Search among 10 crystals of space group Pmn2_1 that contain phosphorus for a lattice parameter a of 4.03 Å within 0.01 Å, calculating one candidate at a time with GFN1-xTB in tblite. Mean atomic mass is known for all candidates and listed here:

| candidate | mean atomic mass (u) |
|---|---|
| GaInP2 | 61.62 |
| Al2AsP | 39.96 |
| In2AsP | 83.88 |
| Al3AsP2 | 36.30 |
| Ga2AsP | 61.34 |
| B2PN | 16.65 |
| GaInAsP | 72.61 |
| AlInAsP | 61.92 |
| AlInP2 | 50.94 |
| Al3Ga3As4P2 | 54.31 |

The choice is guided by earlier results for crystals of space group Pmn2_1 that contain phosphorus: where the mean atomic mass is higher, the lattice parameter a is mostly larger. Beginning with B2PN, the result is 2.90 Å. The value lies below the target, and a candidate with a higher mean atomic mass is taken: GaInAsP (72.61 u), which gives 4.06 Å. This is too high, so a crystal with a lower mean atomic mass is taken next: AlInAsP, whose mean atomic mass is 61.92 u. It gives 4.04 Å. It is within tolerance, so this is the crystal sought.